The aim is to find the biaxial strain in the (10-10) plane at which Mg2Zn5O7 (R3m) has a volume per atom of 11.803 Å³, within 0.008 Å³. The volume per atom is calculated with PBEsol in VASP. Runs are possible only at the following settings: -0.5, 0, +0.5 and +1 %.

A first calculation at 0 % gives 11.861 Å³.
With the result too high, the search turns to the side indicated by physics: stretching a crystal usually gives it more volume. Accordingly, -0.5 % is run next and returns 11.807 Å³.
The result matches 11.803 Å³ within the tolerance. The search ends here.